### Screen of crystals of space group P-42m by shear modulus

This section looks for a crystal among 14 crystals of space group P-42m whose shear modulus is 52.3 GPa, within 3.0 GPa. Candidates are calculated one after another with PET-MAD-S 1.6 in UPET 0.3.1. Listed below is the mean nearest-neighbour distance of the candidates, as found in earlier calculations.

```
candidate   mean nearest-neighbour distance (Å)
YGa6InN8                                 1.9974
Al2GaBAs4                                2.2685
Li6WSnS8                                 2.3654
Si14GeC                                  2.2274
Si14GeSn                                 2.3809
ScGa6InN8                                1.9804
NaCuAg2I4                                2.7293
In4Sb2AsP                                2.6621
Tl5CuSe8                                 2.5864
Cu2AuAsSe4                               2.4275
Na2CuAgI4                                2.7588
In4AsP2N                                 2.3653
Mg5Cd3S8                                 2.4689
MgZn2CdS4                                2.3849
```

For crystals of space group P-42m, earlier results suggest that the shear modulus is mostly lower where the mean nearest-neighbour distance is larger. Candidates are chosen with this in mind.

1. First in line is MgZn2CdS4, with a shear modulus of 24.9 GPa.
2. That is too low, so a crystal with a smaller mean nearest-neighbour distance comes next: Al2GaBAs4, with 2.2685 Å. It gives 53.4 GPa.

Here the search is complete. This is the crystal that matches 52.3 GPa.